Which of 9 crystals of space group Cmc2_1 has a volume per atom of 12.98 Å³, to within 0.40 Å³? To find out, the volume per atom is calculated for one candidate at a time with PBE in VASP 6.6.1.

The table below gives the mean atomic mass, already known, for each of the candidates.

```
candidate	mean atomic mass (u)
Si7N	26.3
B2As3	49.3
Mg2ZnO3	27.0
KHfO2	62.4
Be2S3	22.8
Ga2InN3	49.4
GaIn2As3	87.4
Al	27.0
Li2H	5.0
```

Previous results for crystals of space group Cmc2_1 suggest a useful rule: where the mean atomic mass is higher, the volume per atom is mostly larger too. The search makes use of this.

For Mg2ZnO3, the first crystal calculated, the volume per atom is 12.21 Å³.

To bring the value up, the next choice has a higher mean atomic mass: Ga2InN3, at 49.4 u, giving 13.03 Å³.

With that result, the search has found its crystal, after two runs.